Using MACE-MPA-0 in MACE 0.3.16, the volume per atom of 10 crystals of space group Cm is calculated one candidate at a time until one lies within 0.5 Å³ of 13.0 Å³. Each candidate's mean atomic mass is known beforehand and is given here.

| candidate | mean atomic mass (u) |
|---|---|
| Al5InAs6 | 58.27 |
| ZnCd2Se2S | 80.03 |
| MgCo5O6 | 34.58 |
| AlGa4BP6 | 41.88 |
| ScNbAlGaSb2 | 79.68 |
| MgZn2CuO4 | 35.33 |
| TaNbN | 95.95 |
| Sc3AlGa2N6 | 32.11 |
| TaSi4C5 | 35.33 |
| Lu3YO6 | 70.98 |

Since earlier results for crystals of space group Cm mostly pair a higher mean atomic mass with a larger volume per atom, the candidates are chosen accordingly. The search begins with Al5InAs6. Its volume per atom is 24.2 Å³. The result exceeds the target. The next candidate therefore has a lower mean atomic mass: Sc3AlGa2N6 (32.11 u), which gives 12.8 Å³. The crystal matches the target value 13.0 Å³ within the tolerance, which ends the search.